### The band gap across crystals of space group Pm that contain nitrogen and the search for a target value

The target is a band gap of 1.65 eV, within 0.10 eV, among 13 crystals of space group Pm that contain nitrogen. We evaluate the candidates singly with PBE in VASP 6.6.1. Before these calculations, we relax the crystal structures with PBEsol. The following table lists the mean atomic mass, known beforehand for every candidate.

```
candidate    mean atomic mass (u)
HfSi4CN8                     29.6
Al5In3N8                     37.0
HfSiGeN4                     47.9
SiGe5N8                      35.9
Zr2TaVC2N2                   58.3
Sc3Al5N8                     23.9
Hf3SiGe2N8                   58.6
Si5GeN8                      23.2
Ti3Nb2Cr3N8                  37.3
Hf3Nb2Cr3N8                  61.8
ZrHfSi4N8                    35.3
AlGa2BAs2N2                  44.4
V3Al3N8                      24.7
```

The search draws on earlier results for crystals of space group Pm that contain nitrogen, in which the band gap is mostly smaller where the mean atomic mass is higher. The search starts with Ti3Nb2Cr3N8 and yields 0.00 eV. The value falls short, so we move to Si5GeN8, with a lower mean atomic mass of 23.2 u. It returns 4.10 eV. From a linear estimate, the target lies at a mean atomic mass of about 31.6 u. Among the candidates left, HfSi4CN8 is closest with 29.6 u, giving 1.73 eV. This crystal is the one the search looks for, so it ends here.